The pressure is sought at which ZnSe (zinc blende) has a minimum direct gap of 1.28 eV within 0.01 eV. Each run is an LDA calculation in Quantum ESPRESSO 7.5. Calculations are available only at 0, 0.5, 1 and 2 GPa.

Starting at 1 GPa gives 1.30 eV.

This is too high, and one run does not show which way to go, so a second run follows at 0.5 GPa. It gives 1.28 eV. The target 1.28 eV is met within the tolerance, which ends the search after two runs.